Calculations with G0W0@LDA in ABINIT are carried out at several settings of biaxial strain in the (001) plane in order to determine where the band gap of KNbO3 (P4mm) reaches 3.312 eV, within 0.020 eV. Prior to these calculations, all structures were relaxed with PBE. Runs can be carried out at -2.4, -1.6, -0.8 and 0 % only.

Starting at 0 %, the value obtained is 2.951 eV. With the first run placed at the limit of the range and its value below the target, the choice of direction is fixed. The workflow proceeds to −1.6 %, for which the result is 3.189 eV. On a linear estimate from the last two runs, the target lies near −2.43 %. The closest setting available is −2.4 %, and the result there is 3.304 eV. This result is within the tolerance, and the search ends after three runs.